## Finding the biaxial strain in its plane that gives Mo2SeS3 (single layer) a set minimum optical phonon frequency

GPAW calculations with LDA guide the search. The target is a minimum optical phonon frequency of 135.5 cm⁻¹ for Mo2SeS3 (single layer), within 0.5 cm⁻¹. We vary the biaxial strain in its plane. Only a fixed set of settings is available: -1.6, -0.8, 0, +0.8 and +1.6 %.

At 0 % the calculation gives 140.6 cm⁻¹. The result lies too high. A single run cannot show the trend. We test +0.8 % and get 138.0 cm⁻¹. Fit a straight line to the last two points. It predicts the target at about +1.57 %. At +1.6 %, the nearest setting, we obtain 135.6 cm⁻¹. That is close enough to 135.5 cm⁻¹, and we stop here after three runs.